**Volume per atom of SiC (zinc blende) as a function of biaxial strain in the (111) plane**

Task: find the biaxial strain in the (111) plane at which SiC (zinc blende) has a volume per atom of 10.341 Å³, give or take 0.020 Å³. Each run uses PET-OMat-S in UPET 0.3.1. Runs are only possible at -1.5, -1, -0.5 and 0 %.

Run one, at 0 %, returns 10.477 Å³.

The result so far is too high. Physics gives a guide here: stretching a crystal usually gives it more volume. Following it, we choose -1 % and obtain 10.291 Å³.

A straight line through the last two runs reaches the target at about -0.73 %. The nearest setting available is -0.5 %. It gives 10.384 Å³.

The target of 10.341 Å³ lies between the results for -1 % and -0.5 %. These are neighbouring settings. Neither result is within the tolerance. The closest is -0.5 %, at 10.384 Å³. A straight line between the two reaches the target at about -0.73 %.